We search 8 films with (110) faces for a surface energy of 0.67 J/m², within 0.01 J/m², calculating one candidate at a time with CHGNet 0.3.0+D3(BJ) in the chgnet package.

From earlier calculations, each candidate has the following mean nearest-neighbour distance:

\begin{tabular}{lrrr}
\hline
candidate & crystal structure & film & mean nearest-neighbour distance (Å) \\
\hline
Sc2Si2O7(110) & C2/m & 10.1 Å & 1.71 \\
GaP(110) & zinc blende & 9.6 Å & 2.34 \\
BeSe(110) & zinc blende & 9.0 Å & 2.15 \\
LiAgTe(110) & half-Heusler & 4.6 Å & 2.76 \\
TaBiO4(110) & I4\_1/amd & 5.3 Å & 1.93 \\
ZnSe(110) & zinc blende & 15.9 Å & 2.43 \\
MgSiAs2(110) & I-42d & 10.5 Å & 2.38 \\
AlSb(110) & zinc blende & 8.7 Å & 2.62 \\
\hline
\end{tabular}

For films with (110) faces, earlier results link a larger mean nearest-neighbour distance to a lower surface energy in most cases. We let this steer the search.

First we calculate ZnSe(110), which gives a surface energy of 0.51 J/m². That is too low, so we turn to a crystal with a smaller mean nearest-neighbour distance: BeSe(110), with 2.15 Å. It gives 0.72 J/m². The last two results, on a straight line, place the target at a mean nearest-neighbour distance near 2.22 Å. GaP(110) lies closest with 2.34 Å and gives 0.69 J/m². A straight line through the last two results puts the target at a mean nearest-neighbour distance of about 2.47 Å. Of the candidates left, MgSiAs2(110) comes nearest (2.38 Å), and it gives 0.67 J/m². So this is the crystal we want. The search takes four runs in total.